Screening crystals that contain lithium for a target minimum direct gap

Among 12 crystals that contain lithium, we look for one whose minimum direct gap equals 1.74 eV, within 0.20 eV, calculating one candidate after another with PBE in VASP. All calculations use structures relaxed beforehand with PBEsol. The mean atomic mass of each candidate is already known and appears in the table below.

| candidate | structure | mean atomic mass (u) |
|---|---|---|
| LiNbO3 | C2/m | 29.6 |
| Li2NbBiO6 | R3 | 41.2 |
| NaLiCl2 | P4/mmm | 25.2 |
| KLiTa2O6 | Pmm2 | 50.4 |
| NaLiNb2O6 | R3 | 31.2 |
| KLiGe2 | Imm2 | 47.8 |
| LiAlO2 | P4_12_12 | 16.5 |
| LiNbO2 | P6_3/mmc | 33.0 |
| LiGaS2 | P3m1 | 35.2 |
| Li4HN | I4_1/a | 7.1 |
| LiCr4SbO8 | I-4m2 | 33.2 |
| RbLiF2 | C2/c | 32.6 |

The choice follows a trend in earlier results for crystals that contain lithium: where the mean atomic mass is higher, the minimum direct gap is mostly smaller.

The first candidate is LiCr4SbO8, with a minimum direct gap of 1.28 eV. To bring the result up toward the target, we choose a lower mean atomic mass: LiNbO3 with 29.6 u, giving 3.76 eV. A linear estimate from the last two results points to a mean atomic mass near 32.5 u. The closest remaining candidate is RbLiF2, at 32.6 u, and it yields 6.54 eV. The result for RbLiF2 increases the distance to the target, against expectation from its mean atomic mass. The search proceeds with other candidates. Since the value is too high, the next choice is LiNbO2, with a higher mean atomic mass of 33.0 u. The calculation returns 1.68 eV. The search therefore ends with this crystal as the one sought.